We looked for a crystal among 10 crystals with the antifluorite structure whose elastic constant C44 is 16.2 GPa, within 0.8 GPa, calculating one candidate at a time using PET-OMat-S in UPET 0.3.1.

Previous calculations already provide the volume per atom for all candidates. They are collected in the table.

```
candidate	volume per atom (Å³)
In2Pt	22.54
Na2S	23.61
Cd2Pt	22.52
Cs2S	46.47
Hg2Pt	23.16
Zn2Pt	17.82
Ga2Au	19.83
K2S	34.74
In2Cu	21.54
In2Ni	20.18
```

For crystals with the antifluorite structure, previous calculations suggest a simple rule: where the volume per atom is larger, the elastic constant C44 is mostly lower. The next candidate is picked accordingly.

First in line is Na2S. Its elastic constant C44 is 13.8 GPa.

Too low, so we looked for a smaller volume per atom. The choice is In2Cu, whose volume per atom is 21.54 Å³, and the result is 22.0 GPa.

A straight line through the last two results puts the target at a volume per atom of about 23.00 Å³. Of the crystals left, Hg2Pt comes nearest (23.16 Å³), and it gives 16.2 GPa.

That settles it. This crystal is the one looked for, after three runs in total.